The question is at which pressure the lattice parameter a of TaNbS5 (Amm2) reaches 4.736 Å, within 0.004 Å. Calculations with PET-OMat-S in UPET answer it. The permitted settings are 0, 1.5, 3 and 6 GPa. Runs at other settings are not possible.

Run one is at 0 GPa. It gives 4.777 Å.

The result up to now is too high. The relevant fact is that pressure usually shortens the lattice parameters. This points toward 1.5 GPa. At 1.5 GPa the value is 4.755 Å.

A straight line through the two latest points reaches the target at roughly 2.8 GPa. The setting 3 GPa comes closest. The run there gives 4.733 Å.

The result matches the target of 4.736 Å within the tolerance. The search stops after three runs.